Which of 14 scandium vacancies has a defect formation energy of 9.5 eV, within 0.3 eV? The defect formation energy is calculated for one candidate at a time with PET-OMAD-S in UPET.

Earlier calculations provide the outward shift of the neighbours for every candidate, as shown in the following table.

```json
[
  {"candidate": "ScNbB2", "crystal structure": "Pmc2_1", "defect": "Sc vacancy, cell of 31 atoms", "mean outward shift of neighbours (Å)": 0.03},
  {"candidate": "LaScIr4", "crystal structure": "F-43m", "defect": "Sc vacancy, cell of 23 atoms", "mean outward shift of neighbours (Å)": 0.02},
  {"candidate": "Sc5As4Se", "crystal structure": "I4/m", "defect": "Sc vacancy (next to 5 As and 1 Se), cell of 29 atoms", "mean outward shift of neighbours (Å)": -0.01},
  {"candidate": "Sc5Ta5Ge6", "crystal structure": "Pm", "defect": "Sc vacancy (site 4 of 4), cell of 31 atoms", "mean outward shift of neighbours (Å)": -0.01},
  {"candidate": "ScHfSi", "crystal structure": "P6_3/mmc", "defect": "Sc vacancy, cell of 35 atoms", "mean outward shift of neighbours (Å)": -0.14},
  {"candidate": "Sc3AlN4", "crystal structure": "C2/m", "defect": "Sc vacancy (site 2 of 3), cell of 47 atoms", "mean outward shift of neighbours (Å)": 0.11},
  {"candidate": "ScC", "crystal structure": "rock salt", "defect": "Sc vacancy, cell of 53 atoms", "mean outward shift of neighbours (Å)": 0.15},
  {"candidate": "Ba2ScPbO6", "crystal structure": "Fm-3m", "defect": "Sc vacancy, cell of 39 atoms", "mean outward shift of neighbours (Å)": 0.09},
  {"candidate": "YSc5N6", "crystal structure": "P-3m1", "defect": "Sc vacancy (site 2 of 3), cell of 35 atoms", "mean outward shift of neighbours (Å)": 0.16},
  {"candidate": "ScCd3", "crystal structure": "P6_3/mmc", "defect": "Sc vacancy, cell of 23 atoms", "mean outward shift of neighbours (Å)": -0.06},
  {"candidate": "ScPdSb", "crystal structure": "half-Heusler", "defect": "Sc vacancy, cell of 23 atoms", "mean outward shift of neighbours (Å)": 0.04},
  {"candidate": "ScRh3B", "crystal structure": "Pm-3m", "defect": "Sc vacancy, cell of 39 atoms", "mean outward shift of neighbours (Å)": 0.02},
  {"candidate": "ScHf2C3", "crystal structure": "P-3m1", "defect": "Sc vacancy, cell of 23 atoms", "mean outward shift of neighbours (Å)": 0.09},
  {"candidate": "YSc3B8", "crystal structure": "P6/mmm", "defect": "Sc vacancy, cell of 23 atoms", "mean outward shift of neighbours (Å)": 0.02}
]
```

For scandium vacancies, earlier results indicate that the defect formation energy is mostly higher where the outward shift of the neighbours is larger. The search uses this to decide which candidate to try.

The first crystal to be calculated is the Sc vacancy in ScRh3B, and the result is 5.8 eV. Because the value is too low, the search turns to the Sc vacancy in Sc3AlN4, which has a larger outward shift of the neighbours (0.11 Å). The calculation gives 9.0 eV. The result is below the target. The search therefore moves to a crystal with a larger outward shift of the neighbours, the Sc vacancy in ScC (0.15 Å), which gives 7.8 eV. With the Sc vacancy in ScC, the result moved away from the target instead of toward it. The outward shift of the neighbours is a useful guide but not a complete one, and the search continues. Since the value is too low, a candidate with a larger outward shift of the neighbours is chosen next. This is the Sc vacancy in YSc5N6, whose outward shift of the neighbours is 0.16 Å, and its result is 9.7 eV. The search is complete after four runs, because this crystal matches the target within the tolerance.